**Picking one of the crystals that contain zirconium by its formation energy**

Out of 10 crystals that contain zirconium, which has a formation energy of −1.8707 eV/atom, within 0.1000 eV/atom? I computed candidates one after another with vdW-DF in SIESTA.

Each candidate's mean atomic mass is known in advance:

| candidate | mean atomic mass (u) |
|---|---|
| ZrTa2CN2 (Cm) | 82.2 |
| ZrHfN2 (P4/mmm) | 74.4 |
| ZrCO4 (I4_1/amd) | 27.9 |
| Sr2ZrTiO6 (Fm-3m) | 41.0 |
| Ca2ZrTiO6 (Fm-3m) | 31.5 |
| ZrN (rock salt) | 52.6 |
| ZrSi2 (Cmcm) | 49.1 |
| Zr3HfO8 (P-4m2) | 48.3 |
| ZrHfSn2O8 (P222) | 52.9 |
| Ba2SrZrTi2O9 (Cmmm) | 46.2 |

The choice uses a trend from earlier results for crystals that contain zirconium: where the mean atomic mass is higher, the formation energy is mostly higher too.

Starting with ZrCO4: −2.3311 eV/atom. Fell short. Next, Ca2ZrTiO6, whose mean atomic mass is higher at 31.5 u, gives −3.4080 eV/atom. Ca2ZrTiO6 breaks the rule of thumb and moves away from the target. The mean atomic mass isn't everything. As the value fell short of the target, ZrHfSn2O8, whose mean atomic mass is higher at 52.9 u, was calculated next and gave −2.5392 eV/atom. Joining the last two results by a straight line, the target falls at a mean atomic mass of about 69.4 u. Next is ZrHfN2, at 74.4 u: −1.9232 eV/atom. This crystal fits, so the search stops.